At what biaxial strain in its plane does the film height of Bi5SbTe8Se (single layer) come to 7.318 Å, within 0.020 Å? Calculations with MS2 in VASP 6.6.1 provide the answer. Only a fixed set of settings could be run, namely -2, -1, 0, +1 and +2 %.

The starting point was 0 %, where the value came out as 7.478 Å. The value was too high. Since one run alone does not indicate the direction, a second run followed at +1 %, giving 7.396 Å. According to a linear estimate, the target lies at about +2.0 %. The run at +2 %, as close to this as the settings allow, gave 7.313 Å. Since this value lies within the tolerance, no further runs were needed, and the search took three runs in total.